Our target is a volume per atom of 20.243 Å³ for NaBiBr2F2 (P4mm), within 0.030 Å³. We vary the biaxial strain in the (001) plane and calculate each setting with PBE in GPAW. At present the workflow accepts just the settings -1, 0, +1 and +2 %.

We start at 0 % and get 20.186 Å³. The current value is too low, and stretching a crystal usually gives it more volume. The next run therefore uses +2 % and returns 20.469 Å³.

The results at 0 % and +2 % bracket the target. We therefore try +1 %, between the two, and get 20.318 Å³. The results for the neighbouring settings 0 % and +1 % straddle 20.243 Å³, and neither is close enough. The search settles on 0 %, the closer of the two, with 20.186 Å³. A linear fit between them reaches the target at about +0.4 %.